This workflow looks for the share of Na replaced by Li that brings the lattice parameter a of Na4AgBr2Cl3 (Immm) to 3.79 Å, with a tolerance of 0.01 Å. The calculations use PET-MAD-S 1.6 in UPET. Only the settings 0, 25, 50, 75 and 100 % can be computed.

The search starts at 0 %, where the result is 4.06 Å. The first run used the setting at one end of the available range, and its result was too high. Only settings on one side of it remain, so the next run uses 50 %, which gives 3.91 Å. The last two results define a straight line that reaches the target at about 90 %. Since the closest setting available is 100 %, the next run uses it and gives 3.79 Å. With this result inside the tolerance, the workflow stops, having used three runs in total.